### Locating the pressure at which InI (Cmcm) attains a prescribed longitudinal speed of sound

This section follows a search for the pressure that gives InI (Cmcm) a longitudinal speed of sound of 2.893 km/s, within 0.040 km/s, the longitudinal speed of sound being calculated with PET-OMAD-S in UPET 0.3.1. The calculations, however, can be carried out only at the settings 0, 1, 2, 3 and 4 GPa, and the answer must therefore be sought among these values.

We begin at 0 GPa, where the calculation gives 2.336 km/s. Since the first run used a boundary setting and fell short of the target, there was no choice about the direction in which to proceed. The following run, with 2 GPa, gave 2.739 km/s. A straight line through the last two runs reaches the target at about 2.8 GPa. The nearest available setting is 3 GPa, which gives 2.915 km/s. This lies within the tolerance, and the search ends here.

The runs described above are collected in the following table in the order in which they were carried out.

| pressure (GPa) | longitudinal speed of sound (km/s) |
|---|---|
| 0 | 2.336 |
| 2 | 2.739 |
| 3 | 2.915 |